### Matching a target elastic constant C12 within crystals of space group P3m1 that contain tin

The task is to find, among 13 crystals of space group P3m1 that contain tin, one with an elastic constant C12 of 97 GPa to within 3 GPa. I run PET-MAD-S 1.6 in UPET 0.3.1 for one candidate after another.

Earlier calculations provide the volume per atom for all candidates, as follows.

| candidate | volume per atom (Å³) |
|---|---|
| Si7SnC8 | 11.1 |
| InAuPdSn | 21.2 |
| AuPdSnBi | 23.0 |
| InAg9SnBi | 19.4 |
| AuPd2SnSb | 19.9 |
| InCuAuSn | 20.5 |
| Ge2SnPb5C4 | 22.2 |
| GeSnPb2 | 35.3 |
| Ge7SnPb4 | 30.1 |
| MgSnN2 | 14.1 |
| La2Au2GeSn | 25.4 |
| Si3Sn | 23.6 |
| Si5GeSn2 | 23.6 |

The choice follows what earlier results show for crystals of space group P3m1 that contain tin, namely that the elastic constant C12 tends to fall as the volume per atom rises.

First I calculate AuPd2SnSb and get 104 GPa. Too high, so I move to a larger volume per atom and pick InAuPdSn (21.2 Å³). The result is 96 GPa. With this crystal the search is complete after two runs.